# Finding the thickness of a hydrogen-capped film with (11-20) faces that gives SnC (wurtzite) a target electron affinity

We look for the thickness of a hydrogen-capped film with (11-20) faces at which SnC (wurtzite) has an electron affinity of 2.621 eV, within 0.030 eV, using PBEsol calculations in VASP. Calculations are available only at the following settings: 5.3, 7.1, 8.9 and 10.7 Å.

Starting at 7.1 Å, the run gives 2.194 eV. Since the result is too low and one run cannot tell the direction, a second run follows at 5.3 Å. It gives 2.081 eV. That moved away from the target. A run on the other side, at 10.7 Å, gives 2.605 eV. The result is close enough to the target of 2.621 eV, and the search stops here.